Screening crystals that contain oxygen for a wanted density

We have 9 crystals that contain oxygen and want the one whose density is 7.13 g/cm³, within 0.07 g/cm³. Each candidate gets its own PBEsol+D3(BJ) calculation in VASP, one after another. To guide the choice, this is the mean atomic mass of every candidate, already known:

| candidate | mean atomic mass (u) |
|---|---|
| BaTiO3 (R3m) | 46.6 |
| CoO (zinc blende) | 37.5 |
| CoO (rock salt) | 37.5 |
| CaO (I4_1md) | 28.0 |
| BaTiO3 (cubic perovskite) | 46.6 |
| GdO (zinc blende) | 86.6 |
| BaTiO3 (P1) | 46.6 |
| HfO2 (P2_1/c) | 70.2 |
| CuO (P4_2/mmc) | 39.8 |

For crystals that contain oxygen, earlier results show that the mean atomic mass and the density mostly rise together, with a higher mean atomic mass going along with a higher density, and that guides the search.

The first candidate is CaO, with a density of 3.55 g/cm³. The value is too low. The next choice is therefore HfO2, which has a higher mean atomic mass of 70.2 u, and its result is 10.53 g/cm³. The value lies above the target. A crystal with a lower mean atomic mass should help, so CoO (rock salt) (37.5 u) is next, giving 7.10 g/cm³. This is the one we wanted, and the search ends after three runs.